Question: at which biaxial strain in the (001) plane does the density of Al2Ga3InN6 (Cm) reach 5.339 g/cm³, within 0.010 g/cm³? Calculations with PBE in the unnamed plane-wave code are used to find out. The available settings are -2, -1, 0, +1 and +2 %, and no others can be run.

At 0 % the result is 5.313 g/cm³.
Stretching a crystal usually lowers its density. With the value too low, that points to -2 % as the next setting. Result: 5.450 g/cm³.
The runs at -2 % and 0 % bracket the target. A run at -1 % in between gives 5.380 g/cm³.
No setting meets the tolerance. The target of 5.339 g/cm³ lies between the results of -1 % and 0 %, which are neighbours, but neither is close enough. Closest is 0 %, at 5.313 g/cm³. A straight line between the two results reaches the target at about -0.4 %.